## Finding the biaxial strain in the (0001) plane that gives Sb2Te2Se (R-3m) a target volume per atom

Goal: a volume per atom of 31.577 Å³ (tolerance 0.040 Å³) for Sb2Te2Se (R-3m), by adjusting the biaxial strain in the (0001) plane. Method: r2SCAN+rVV10 in VASP. I can only run calculations at the following settings: 0, +1, +2 and +3 %.

The first run, at 0 %, gave 31.037 Å³. At this point the result is too low. I know that stretching a crystal usually gives it more volume, so the next setting to try is +1 %. It gave 31.312 Å³. A straight line through the last two runs reaches the target at about +2.0 %. The nearest available setting is +2 %, which gave 31.563 Å³. The result lies within the tolerance of the target, so no further runs are needed.